The aim is to find the biaxial strain in the (001) plane at which the density of states near the Fermi level of TlPt5Si (P4/mmm) reaches 0.507 states/eV per atom within 0.007 states/eV per atom. Each run uses PBE in FLEUR. Before these calculations, the structures were relaxed with PBEsol. Only the settings 0, +0.75, +1.5 and +2.25 % are available for calculation.

Starting at 0 %, the result is 0.455 states/eV per atom. A value that is too low at the end of the range leaves only one direction open. This was the case for the first run. The next run used +0.75 %. The calculation gave 0.487 states/eV per atom. A linear estimate from the last two runs places the target near +1.22 %. The run at +1.5 %, the nearest available setting, gives 0.521 states/eV per atom. The search stops at the neighbouring settings +0.75 % and +1.5 %. The target of 0.507 states/eV per atom lies between the two results. Neither of them is within the tolerance. We report +1.5 % as the closest, with 0.521 states/eV per atom. A straight-line estimate between the two gives about +1.19 %.